Which of the crystals that contain cobalt has the wanted formation energy?

The question is which of 10 crystals that contain cobalt has a formation energy of -0.25 eV/atom, within 0.02 eV/atom. It is answered by calculating the formation energy of the candidates one by one, with PBEsol in Quantum ESPRESSO. From earlier calculations, the mean nearest-neighbour distance is already available for every candidate. These values are shown below.

| candidate | mean nearest-neighbour distance (Å) |
|---|---|
| ZnCoRuGe (F-43m) | 2.5179 |
| FeCo6Pt (P4/mmm) | 2.4791 |
| Ti2CoCu (P4/mmm) | 2.5808 |
| Sr2FeCoO6 (Fm-3m) | 2.0395 |
| Al2Co (Cmcm) | 2.4785 |
| Co3Pd (Imm2) | 2.4852 |
| CoGe (Pnma) | 2.3132 |
| Fe2CoNi (Cmmm) | 2.4748 |
| FeCo3S8 (R-3) | 2.2162 |
| AlCoPtRu2 (I4mm) | 2.5739 |

Earlier results for crystals that contain cobalt show that those with a larger mean nearest-neighbour distance mostly have a higher formation energy. This is used to guide the choice of the next candidate.

The first candidate is Ti2CoCu, for which a formation energy of -0.22 eV/atom is obtained. The value is too high. The next candidate is therefore AlCoPtRu2, whose mean nearest-neighbour distance of 2.5739 Å is smaller, and -0.10 eV/atom is found for it. With AlCoPtRu2, the search has moved away from the target, contrary to the rule of thumb. Mean nearest-neighbour distance is thus only a rough guide, and further candidates are tried. A smaller mean nearest-neighbour distance should bring the value down, so ZnCoRuGe is chosen, with 2.5179 Å. Its result is -0.17 eV/atom. From the last two results, a straight line suggests a mean nearest-neighbour distance of about 2.4539 Å. The candidate closest to this is Fe2CoNi, with 2.4748 Å, and a value of 0.00 eV/atom is found. The result for Fe2CoNi has moved away from the target, against the rule of thumb. So mean nearest-neighbour distance is not all that counts, and the search is continued. A smaller mean nearest-neighbour distance should bring the value down, so CoGe is chosen, with 2.3132 Å. Its result is -0.25 eV/atom. The crystal that was sought has thus been found.